**How to tune the minimum direct gap of MgHfZnSnO6 (R3) through the strain along [0001] under uniaxial stress**

Our goal is a minimum direct gap of 3.15 eV for MgHfZnSnO6 (R3), within 0.01 eV, and the setting we can change is the strain along [0001] under uniaxial stress. We find it by running LDA calculations in ABINIT. Before these calculations, the crystal structures had been relaxed with r2SCAN. Only the following settings are open to us for calculations: -1.2, 0, +1.2 and +2.4 %. Any answer must come from one of these.

Our first calculation is at 0 %, and the result is 3.22 eV. We are too high so far. A single run does not show which way to go, so a second run at +2.4 % is needed. It gives 3.15 eV. We have reached 3.15 eV within the tolerance, and the search ends here.